Suppose we need the density of GdBi2ClO4 (P4/mmm) to be 8.445 g/cm³, to within 0.020 g/cm³. At which biaxial strain in the (001) plane does that happen? Calculations with PBEsol in VASP can tell us. For this question, the allowed settings are -3, -2, -1 and 0 %. A run at any other setting is not possible.

Starting at -2 %, the result is 8.662 g/cm³. So far the value is too high. Since stretching a crystal usually lowers its density, the next setting should lie on the side this points to, so we try -1 %. It gives 8.555 g/cm³. A straight line through the last two runs reaches the target at about 0.0 %. The nearest available setting is 0 %, which gives 8.441 g/cm³. That is within the tolerance of the target, so the search is finished.